We have 11 crystals of space group P-3m1 that contain phosphorus. We want one with a density of states near the Fermi level of 0.322 states/eV per atom, give or take 0.004 states/eV per atom. Each candidate is calculated in turn, using r2SCAN+rVV10 in VASP. We already know the mean nearest-neighbour distance of every candidate from earlier calculations. Here they are.

| candidate | mean nearest-neighbour distance (Å) |
|---|---|
| ScBP2 | 2.250 |
| AlBP2 | 2.181 |
| PtP2 | 2.457 |
| In2PN | 2.490 |
| B2PN | 1.923 |
| Al2PN | 2.196 |
| InBP2 | 2.360 |
| Ti3PO2 | 2.210 |
| GaBP2 | 2.188 |
| BSbP2 | 2.111 |
| Ga2PN | 2.282 |

In earlier results for crystals of space group P-3m1 that contain phosphorus, mean nearest-neighbour distance and density of states near the Fermi level mostly rise together. So we pick candidates by their mean nearest-neighbour distance.

We begin with In2PN. Its calculated density of states near the Fermi level is 0.338 states/eV per atom.

Too high, so the next pick has a smaller mean nearest-neighbour distance. That is InBP2, at 2.360 Å, and it comes out at 0.325 states/eV per atom.

This crystal meets the target, 0.322 states/eV per atom, and we stop after two runs.